# Tuning the density of ZnGeN2 (R3m) by biaxial strain in the (0001) plane

We search for the biaxial strain in the (0001) plane that brings the density of ZnGeN2 (R3m) to 5.856 g/cm³ ± 0.010 g/cm³, using PET-OMAD-S in UPET 0.3.1. Runs are restricted to -1.6, -0.8, 0, +0.8 and +1.6 %, with no intermediate settings possible.

The search begins at 0 %, with a result of 5.994 g/cm³.

The current value is too high. It is known that stretching a crystal usually lowers its density. Accordingly, +1.6 % comes next and yields 5.857 g/cm³. With the result this close to 5.856 g/cm³, within the tolerance, no further runs are needed. The search took two runs.